The aim is to find the share of Se replaced by S giving PtSnSe4 (single layer) a lattice parameter a of 3.6255 Å, accurate to 0.0080 Å. Each run is a MACE-MPA-0 calculation in MACE 0.3.16. The runs are restricted to 0, 25, 50, 75 and 100 %. No other settings can be used.

The search begins with a run at 25 %, giving 3.7585 Å. Too high, then, and with one run there is no telling which direction helps. A run at 0 % follows and yields 3.7982 Å. The result moved away from the target, so 75 %, in the opposite direction, is next. It yields 3.6807 Å. That was a move in the right direction, though not far enough, so we go on to 100 %, which gives 3.6309 Å. The result lies within the tolerance, which ends the search after four runs.